The target was an electron affinity of 3.65 eV, within 0.03 eV. The candidates were 8 films that contain indium. I calculated one at a time, with PBEsol in the unnamed code.

Below is what earlier calculations give for the band gap of each candidate.

```
candidate             crystal structure                     film  band gap (eV)
Ga4InP5(11-20)                      R3m                    3.9 Å          1.777
La2ScInO6(010)                   P2_1/c                   11.3 Å          2.791
Ga2In2AsN3(11-20)                   R3m                    7.1 Å          0.376
In4AsP3(11-20)                      R3m                    4.2 Å          1.663
AlInSbAs(11-20)                    P3m1                    8.6 Å          1.170
In20As3P15N2(11-20)                   –   10 Å, N at the surface          0.761
In20Sb2As3P15(11-20)                  –  10 Å, Sb at the surface          0.892
Li2InSbSe4(100)                   I-4m2                    5.6 Å          0.588
```

For films that contain indium, earlier results show a clear trend. A larger band gap usually means a smaller electron affinity. So I picked candidates with that in mind.

AlInSbAs(11-20) came first, with a result of 3.91 eV.

Too high. Next was In4AsP3(11-20), with a larger band gap of 1.663 eV. The result was 3.66 eV.

That matches 3.65 eV within the tolerance. This is the one. It took two runs.